Searching crystals of 5 elements for a wanted volume per atom

Which of 14 crystals of 5 elements has a volume per atom of 28.78 Å³, within 0.70 Å³? To find out, we run PBEsol calculations in VASP, one candidate per run. For every candidate, we already know the mean atomic mass, listed here:

| candidate | mean atomic mass (u) |
|---|---|
| ZnHgSeSO8 (Pm) | 42.1 |
| Si2Ge3SnPbC (Pmm2) | 76.5 |
| HfCd2Cu4SnS8 (Amm2) | 64.5 |
| AlIn4SbAs3P (P1) | 86.4 |
| CdSnPbTe2Se (Cm) | 128.7 |
| Li4Zn2SiGeO8 (Pm) | 24.2 |
| Ga6Cu2As3PTe4 (Fmm2) | 82.0 |
| MgZn2HgSe2S2 (Ima2) | 72.2 |
| ZrHfNb4C2N4 (C2/m) | 60.1 |
| Mn2NiCuBiSb (P-4m2) | 93.8 |
| BaLiTiNbO6 (F-43m) | 38.1 |
| AlGaIn2As2N2 (Pc) | 63.0 |
| Cs6YSc2As3Se3 (P-62m) | 95.9 |
| ZrSiGeSnO8 (P1) | 36.6 |

Here is what guides the choice: among crystals of 5 elements, a higher mean atomic mass mostly goes with a larger volume per atom, going by earlier results.

First up is AlGaIn2As2N2, at 18.79 Å³.

The result lies below the target. The next candidate therefore has a higher mean atomic mass, namely Mn2NiCuBiSb at 93.8 u, and gives 17.94 Å³.

So Mn2NiCuBiSb is a step the wrong way, which tells us there's more to this than the mean atomic mass. To bring the value up, CdSnPbTe2Se is calculated next, with a higher mean atomic mass of 128.7 u. It yields 29.01 Å³.

This is the crystal that meets 28.78 Å³, and we stop.